Which share of Se replaced by Te gives GeSn2Se6 (single layer) a lattice parameter a of 4.00 Å, within 0.01 Å? Runs with r2SCAN in GPAW settle it. You can run the calculation at 0, 16.7, 66.7, 83.3 and 100 %, but at no other setting.

Starting point: 0 %, giving 3.76 Å. The first run used an end setting of the range and its result was too low, so only settings on one side remain. The next is 16.7 %, which gives 3.79 Å.

The value moved toward the target without reaching it. Going further, to 66.7 %, gives 3.86 Å. Right direction, too small a step. The next run is further on, at 100 %, and gives 4.00 Å. The result is close enough to 4.00 Å, and the search ends here.

The table lists all runs described above in the order in which they were made.

```
share replaced (%),a (Å)
0,3.76
16.7,3.79
66.7,3.86
100,4.00
```